Target: a strain normal to the plane of 1.71 % for Ta2VC3 (Immm), within 0.20 %. Parameter: biaxial strain in the (001) plane. Method: PBE in CP2K. Permitted settings for the runs: -2.4, -1.2, +1.2 and +2.4 %.

The first run, at +2.4 %, gives -1.40 %. The last value is too low. Because a crystal that is stretched in a plane usually gets thinner across it, the search moves to -1.2 %. The result there is 0.78 %. A straight line through the last two points meets the target at about -2.7 %, so the next run is at -2.4 %, the nearest available setting. It gives 1.65 %. This meets the target of 1.71 % within the tolerance, and the search stops here.